Using SIESTA with LDA, I went through 12 films that contain oxygen one at a time to find one with an electron affinity of 5.16 eV, within 0.10 eV. Structures: relaxed earlier with PBE, then used as they were. Earlier calculations give the band gap of every candidate, listed below.

<table>
<tr><th>candidate</th><th>crystal structure</th><th>film</th><th>band gap (eV)</th></tr>
<tr><td>GeO2(001)</td><td>rutile</td><td>5.8 Å</td><td>2.02</td></tr>
<tr><td>Ga2Ge2O7(001)</td><td>C2/c</td><td>4.6 Å</td><td>2.57</td></tr>
<tr><td>Y2O3(010)</td><td>Pbcn</td><td>8.7 Å</td><td>2.66</td></tr>
<tr><td>HfO2(100)</td><td>Pca2_1</td><td>5.3 Å</td><td>3.91</td></tr>
<tr><td>FeSiO3(001)</td><td>C2/c</td><td>5.0 Å</td><td>0.30</td></tr>
<tr><td>MgCO3(110)</td><td>Pnma</td><td>9.4 Å</td><td>3.57</td></tr>
<tr><td>In2O3(100)</td><td>C2/m</td><td>12.9 Å</td><td>0.72</td></tr>
<tr><td>YNbO4(001)</td><td>P2/c</td><td>5.3 Å</td><td>3.97</td></tr>
<tr><td>SiO2(0001)</td><td>P3_221</td><td>5.5 Å</td><td>3.48</td></tr>
<tr><td>Ta2O5(010)</td><td>Pmmn</td><td>6.6 Å</td><td>1.74</td></tr>
<tr><td>HfSiO4(110)</td><td>I4_1/amd</td><td>7.0 Å</td><td>3.99</td></tr>
<tr><td>ZnSnO3(11-20)</td><td>R3c</td><td>8.0 Å</td><td>0.82</td></tr>
</table>

Guide for the choice: in earlier results for films that contain oxygen, those with a larger band gap mostly have a smaller electron affinity.

I started with ZnSnO3(11-20), which gives an electron affinity of 6.21 eV. That's too high, so next is a crystal with a larger band gap: GeO2(001), at 2.02 eV. It gives 6.25 eV. Against the rule of thumb, GeO2(001) moved away from the target. Band gap is a guide, not the whole story. With the result too high, SiO2(0001) came next because of its larger band gap (3.48 eV). It gave 5.12 eV. That is the one. Finished after three runs.